## Searching crystals that contain selenium for a chosen transverse speed of sound

We have 13 crystals that contain selenium and want one with a transverse speed of sound of 2.68 km/s, within 0.03 km/s. The transverse speed of sound is calculated for one candidate at a time, with PET-OMAD-S using UPET. Each candidate's mean atomic mass is known in advance. The values are as follows.

```
candidate    structure  mean atomic mass (u)
Zn5SeS4             Cm                    53
Cd2Hg2Te3Se        R3m                   136
TeSe5               C2                    87
CsLaSe2           R-3m                   107
Ga2CdSe4           I-4                    81
Ga3InTl4Se8      P-42m                   111
Mg2HgSe2S       Cmc2_1                    73
Sn3TeSe2         P-3m1                   107
Sn3PbSe4         Pm-3m                   110
ZnPb3Se2S2      I4/mmm                   114
YSe          rock salt                    84
Pb6Te5Se          C2/m                   163
GeSnSeS            R3m                    76
```

Earlier results for crystals that contain selenium show that those with a higher mean atomic mass mostly have a lower transverse speed of sound, and this guides the choice of candidates. The search starts with Ga2CdSe4, which gives 1.93 km/s. That is too low, so the next candidate should have a lower mean atomic mass: Zn5SeS4, at 53 u. It gives 2.68 km/s. This matches the target within the tolerance, so this crystal is the one we were looking for.